Using SIESTA 5.4.2 with PBEsol+D3, we change the pressure for KAg2PS4 (I-42m) until its volume per atom lies within 0.10 Å³ of 19.36 Å³. Calculations are limited to the settings 0, 2, 4 and 6 GPa.

The run at 0 GPa comes first and returns 21.15 Å³. The current result is too high. Because pressure lowers the volume per atom, the step goes to 4 GPa. It gives 19.62 Å³. Right direction, too small a step. The next run is further on, at 6 GPa, and gives 19.04 Å³. The target 19.36 Å³ is bracketed by the neighbouring settings 4 GPa and 6 GPa, but neither result is close enough, so the search stops without a hit. 4 GPa is closest at 19.62 Å³. Interpolating linearly yields about 4.9 GPa.